Question: at what isotropic strain does the volume per atom of PbO2 (rutile) reach 14.03 Å³, within 0.06 Å³? I answered this with PBE calculations in the unnamed code. There are no runs outside -3, -2.4, -1.8, -1.2, -0.6 and 0 %, so intermediate settings cannot be checked.

I began at 0 % and got 14.82 Å³.

Current result: too high. A stretched lattice has more volume per atom, so the correction points one way, and −1.8 % is the next run. It gives 14.03 Å³.

That is close enough to 14.03 Å³ to be within the tolerance, so no further runs are needed.